### Finding the strain along [001] under uniaxial stress that gives ScInN2 (P4/mmm) a chosen density

The aim is to find the strain along [001] under uniaxial stress at which the density of ScInN2 (P4/mmm) reaches 6.415 g/cm³, within 0.005 g/cm³. Calculations with r2SCAN in the unnamed code answer this. Runs could be carried out at 0, +1, +2 and +3 % and at no other setting.

At 0 %, the result is 6.471 g/cm³. The value obtained so far was too high. It is known that stretching a crystal usually lowers its density. The next run therefore used +1 %, on the side this points to. It gave 6.442 g/cm³.

A linear estimate puts the target at roughly +1.9 %. The nearest setting, +2 %, gives 6.412 g/cm³. The run at +2 % gives 6.412 g/cm³, which meets the target. In total, three runs were needed.